### Finding the biaxial strain in the (100) plane that gives Ge2TeS (Pm) its target strain normal to the plane

We want the biaxial strain in the (100) plane at which the strain normal to the plane of Ge2TeS (Pm) comes to -0.45 %, give or take 0.09 %, and we are finding it with PBE in VASP 6.6.1. We can carry out the calculations at -1.6, -0.8, +0.8 and +1.6 %, and at no other settings.

Starting from -1.6 %, we get 1.07 %.

Our current value is too high, and a crystal that is stretched in a plane usually gets thinner across it. That tells us which side to search, so the next setting was -0.8 %, giving 0.48 %.

The linear estimate from the two most recent runs is about +0.46 %, so we went to the nearest available setting, +0.8 %. That gives -0.42 %.

This meets the target of -0.45 % within the tolerance, and the search is finished.